Which of these 9 crystals of space group Cm has a band gap of 0.19 eV, within 0.04 eV? To find out, we calculate the band gap candidate by candidate, with revPBE in GPAW. Before these calculations, the structures were relaxed with a different method, LDA.

We already know the mean atomic mass of each crystal, and the table gives these values.

| candidate | mean atomic mass (u) |
|---|---|
| Ga5SbTe5Se4 | 95 |
| Sc5SbTe5Se4 | 87 |
| Bi5SbTe5Se4 | 141 |
| Ge2TeS | 76 |
| ZnCd2SeS2 | 72 |
| Y3AlGaIn3N8 | 51 |
| Y3Al2In3N8 | 49 |
| GaInN2 | 53 |
| Y3Ga2In3N8 | 54 |

The choice is guided by what earlier results show for crystals of space group Cm. Within this group, a higher mean atomic mass mostly comes with a smaller band gap.

Our starting candidate is Y3Al2In3N8. Its band gap turns out to be 1.56 eV. We are above the target, and a crystal with a higher mean atomic mass comes next: Bi5SbTe5Se4, at 141 u. Its result is 0.21 eV. With this, the target of 0.19 eV is met, and the search among the crystals ends.